The question is at which biaxial strain in the (001) plane the mean nearest-neighbour distance of YIn2N3 (Immm) reaches 2.3617 Å, within 0.0010 Å. Calculations with PET-OMat-S in UPET answer it. Values can be obtained at -0.8, 0, +0.8 and +1.6 %, but not in between.

A first run is made at +1.6 %. The result is 2.3651 Å. The result so far is too high. Since stretching a crystal usually moves its atoms apart, the next setting is 0 %. It gives 2.3533 Å. A straight line through the last two runs reaches the target at about +1.14 %. The nearest setting available is +0.8 %. It gives 2.3590 Å. The settings +0.8 % and +1.6 % are neighbours. The target of 2.3617 Å lies between their results. Neither result is within the tolerance. The closest is +0.8 %, with 2.3590 Å. A straight line between the two results reaches the target at about +1.15 %.